Calculations with PBEsol in VASP 6.6.1 are used to determine the strain along [001] under uniaxial stress at which NbWMo5 (Fmm2) has a mean nearest-neighbour distance of 2.715 Å, to within 0.001 Å. It should be kept in mind that the calculations were restricted to -1.6, -0.8, 0 and +1.6 %.

The first run, at -1.6 %, gives 2.691 Å. The current value is too low, and the physics offers a clear guide here: stretching a crystal usually moves its atoms apart. Following this, the search turns to 0 %, where the value is 2.710 Å. That moved toward the target without reaching it. Continuing in the same direction to +1.6 % gives 2.715 Å. This meets the target of 2.715 Å within the tolerance, which concludes the search after three runs.